## Screening crystals that contain titanium for a target longitudinal speed of sound

Which of 11 crystals that contain titanium has a longitudinal speed of sound of 8.274 km/s, within 0.090 km/s? The longitudinal speed of sound is calculated with PET-OMat-S in UPET 0.3.1 for one candidate at a time.

Candidates, with mean atomic mass as already known:

```
candidate        structure  mean atomic mass (u)
ZrTi2N3               C2/c                    38
Y3TiN4                Cmmm                    46
Ti2Al2Ni2CuRu         P4mm                    54
TiBeCo2            Heusler                    44
HfTi3Nb2N6          P4/mmm                    49
TiV2Fe3              P-3m1                    53
Ti2V2NiSi3              Pm                    43
ZrTi2NbN4           P4/mmm                    42
TiAlCoNi              Pmmm                    48
TiZn2          cubic Laves                    60
HfTi2WSi4               Pm                    71
```

Guide for the choice: in earlier results on crystals that contain titanium, those with a higher mean atomic mass mostly had a lower longitudinal speed of sound.

Y3TiN4 is calculated first: 7.655 km/s. The value is too low. ZrTi2NbN4, with a lower mean atomic mass of 42 u, comes next and gives 8.315 km/s. With a target of 8.274 km/s, this crystal meets the criterion, and no further crystals are needed.